One candidate at a time, the minimum optical phonon frequency of 9 crystals with the Heusler structure is calculated with PBEsol in GPAW 26.7.0 until one comes to 86 cm⁻¹ within 4 cm⁻¹.

Earlier calculations supply the mean nearest-neighbour distance for the candidates, tabulated here.

```
candidate	mean nearest-neighbour distance (Å)
Lu2TlAg	3.1065
Ni2HgGe	2.6166
MnAlCu2	2.5366
KNa2Sb	3.3228
LiGa2Ni	2.5333
NiPt2Ru	2.6221
SrTlHg2	3.2596
Li2InAg	2.7733
LiPdSn2	2.8919
```

Earlier results for crystals with the Heusler structure show that those with a larger mean nearest-neighbour distance mostly have a lower minimum optical phonon frequency, which guides the choice. The search starts with MnAlCu2, which gives 158 cm⁻¹. Too high, so the search moves to a larger mean nearest-neighbour distance and takes Lu2TlAg, with 3.1065 Å. The result is 66 cm⁻¹. The straight line through the two latest results meets the target at a mean nearest-neighbour distance near 2.9826 Å. The next candidate, LiPdSn2 (2.8919 Å), returns 77 cm⁻¹. Drawing a straight line through the last two points gives a mean nearest-neighbour distance of roughly 2.7163 Å. Nearest among the rest is Li2InAg (2.7733 Å), yielding 87 cm⁻¹. The result is close enough to the target, and the search among crystals stops here.